Selecting one of the crystals of space group R3m that contain selenium by its density

Among 8 crystals of space group R3m that contain selenium, I looked for one with a density of 5.060 g/cm³ (within 0.100 g/cm³), calculating candidates one by one with PBE+D3(BJ) in VASP 6.6.1.

For guidance, the table gives the known mean atomic mass of every candidate.

| candidate | mean atomic mass (u) |
|---|---|
| GaSe | 74 |
| Al4Se3S | 47 |
| ScAsTeSe2 | 81 |
| Nb2TeSeS2 | 76 |
| GaSbTeSe2 | 95 |
| Sc2GeTe2Se2 | 82 |
| WTeSe | 130 |
| Hg2TeSe | 152 |

Among crystals of space group R3m that contain selenium, a higher mean atomic mass has generally gone together with a higher density in earlier results. The selection here is guided accordingly. The first candidate is GaSbTeSe2, with a calculated density of 6.305 g/cm³. The value is too high. Moving to a lower mean atomic mass, the next candidate was GaSe, with 74 u, and it gave 5.056 g/cm³. With this result, the crystal sought has been found, after two runs.